## Finding a target band gap among crystals that contain sodium

The task is to find which of 12 crystals that contain sodium has a band gap of 1.4 eV, within 0.1 eV. We calculate the band gap for one candidate at a time with HSE06 in VASP 6.6.1.

The table below lists the volume per atom of each candidate, taken from earlier calculations.

| candidate | volume per atom (Å³) |
|---|---|
| NaO (P4_2/mnm) | 15.23 |
| Na4PC4N3 (Fmm2) | 18.46 |
| Na2Se (Pn-3m) | 40.80 |
| Na2LiSb (Heusler) | 24.39 |
| NaFeSb2O6 (R3) | 14.25 |
| Na4P3C4N (Pmm2) | 20.92 |
| NaTaO3 (cubic perovskite) | 12.24 |
| Na5Li3 (Im-3m) | 31.24 |
| Na2InH4ClO4 (P4/nmm) | 13.45 |
| Na2AlGaTe4 (Pc) | 34.12 |
| NaBeSb (P6_3/mmc) | 23.13 |
| NaInS2 (I-42d) | 26.87 |

Within crystals that contain sodium, earlier results link the two properties. Crystals with a larger volume per atom mostly have a smaller band gap, and we pick the next candidate with this in mind.

The search begins with NaFeSb2O6. Its band gap is 2.9 eV.

We are above the target. The next crystal, NaBeSb, has a larger volume per atom (23.13 Å³) and gives 1.5 eV.

That matches the target within the tolerance, and the search ends with this crystal.